# Dependence of the mean nearest-neighbour distance of AlBiO3 (cubic perovskite) on pressure

A search was made for the pressure that brought the mean nearest-neighbour distance of AlBiO3 (cubic perovskite) to 2.016 Å, within 0.001 Å, using calculations with PBEsol+D3(BJ) in GPAW 26.7.0. Only the settings 0, 2, 4, 6 and 8 GPa were accessible to the calculations.

The search began at 4 GPa, where the result was 2.011 Å. The current value was too low, and because pressure usually brings the atoms closer together, the search turned to the side this implied. At 0 GPa the result was 2.023 Å. A linear estimate put the target at approximately 2.3 GPa. The closest setting that could be used was 2 GPa, where the result was 2.017 Å. As this was within the tolerance, the search stopped at that point.